In this example, the question is which of 9 crystals that contain silver has a Fermi velocity of 2.832 ×10⁵ m/s, within 0.200 ×10⁵ m/s. We calculate the Fermi velocity for one candidate at a time, using LDA in GPAW. One detail to keep in mind is that the crystal structures were relaxed with PBEsol before these calculations were made. As a starting point, the known mean atomic mass of every candidate is listed in the table below.

```
candidate,mean atomic mass (u)
InAgTeS (R3m),95.6
Co2AgIr (Pmm2),104.5
InNiAg2 (P3m1),97.3
Cu2AgAu (P3m1),108.0
NiAg (P4/mmm),83.3
GaAgTeSe (Cm),96.0
CuAg2Rh (P4/mmm),95.5
GaAgO2 (R3m),52.4
Cu2AgPt (Pmm2),107.5
```

For crystals that contain silver, earlier results show a common pattern: when the mean atomic mass is higher, the Fermi velocity is mostly higher as well. Let's use that to pick candidates.

1. Starting with InAgTeS, the calculation yields 5.287 ×10⁵ m/s.
2. The value lies above the target. A crystal with a lower mean atomic mass is therefore next: NiAg, whose mean atomic mass is 83.3 u. It gives 2.498 ×10⁵ m/s.
3. That falls short, so the next candidate is CuAg2Rh, with a higher mean atomic mass of 95.5 u. Its result is 3.627 ×10⁵ m/s.

So far the search has not found a match. From the results and the rule that guided the search, the crystal we want should have a mean atomic mass between 83.3 u and 95.5 u, yet none of the remaining candidates falls in that range. The closest result came from NiAg, with 2.498 ×10⁵ m/s.